**A worked example: biaxial strain in the (0001) plane and the volume per atom of NiS (NiAs type)**

Here we search for one setting. What biaxial strain in the (0001) plane brings the volume per atom of NiS (NiAs type) to 13.327 Å³? We accept any result within 0.030 Å³. The runs use UPET with PET-OMat-S. We can only run the calculation at a fixed set of settings. These are -2.4, -1.2, 0, +1.2 and +2.4 %.

First try: -2.4 %. This gives 12.992 Å³.

Physics tells us that stretching a crystal usually gives it more volume. The value is too low, so we step to 0 %. The result is 13.329 Å³. That is within the tolerance, so the search ends.